# Elastic constant C13 among crystals that contain hafnium

We looked for a crystal among 13 crystals that contain hafnium whose elastic constant C13 is 75.71 GPa, with a tolerance of 6.00 GPa. Each candidate was calculated in turn with SevenNet-0 in SevenNet 0.13.0. We start from the volumes per atom of the candidates, which were calculated before:

```
candidate   structure  volume per atom (Å³)
Ba3HfO5        I4/mcm                  19.4
Hf4CN2         I4/mmm                  13.7
Na2Hf3Cl8        R-3m                  23.2
BaHfO2            R3m                  20.5
HfTa2NbMo4     P4/mmm                  17.3
HfTa2Nb2C5        R3m                  11.6
Hf2SN2          P-3m1                  14.3
Hf2Cu3         P4/nmm                  16.0
HfVCoSi2        I-4m2                  14.4
Zr3HfO8          R-3m                  11.3
HfTaVC2           R3m                  12.8
HfVB2          P4/mmm                  12.3
Hf2NiPtGe2        R3m                  18.2
```

Previous results for crystals that contain hafnium suggest that the volume per atom and the elastic constant C13 tend to move in opposite directions: a larger volume per atom mostly means a lower elastic constant C13. We let this guide our choice.

1. The first candidate is Zr3HfO8, and its elastic constant C13 comes out as 185.30 GPa.
2. Since this is too high, the next candidate should have a larger volume per atom. We chose HfTa2NbMo4 (17.3 Å³) and got 180.98 GPa.
3. This is too high, so next we tried a crystal with a larger volume per atom: Na2Hf3Cl8, whose volume per atom is 23.2 Å³. It gives 20.78 GPa.
4. A linear estimate based on the last two results gives a volume per atom of about 21.2 Å³. Of the remaining crystals, BaHfO2 is closest at 20.5 Å³, and its result is 38.50 GPa.
5. The value is below the target, so we picked Hf2NiPtGe2, which has a smaller volume per atom (18.2 Å³). Its result is 118.91 GPa.
6. The linear estimate from the last two results is a volume per atom of about 19.4 Å³. We chose Ba3HfO5, the nearest of those left at 19.4 Å³, and got 44.26 GPa.

In the end the search came up empty. To hit 75.71 GPa, we would need a crystal whose volume per atom is between 18.2 Å³ and 19.4 Å³, going by the trend in our results and the rule we followed. There is no untried candidate in that range, so we stopped after six runs. The closest value we saw was 44.26 GPa, for Ba3HfO5.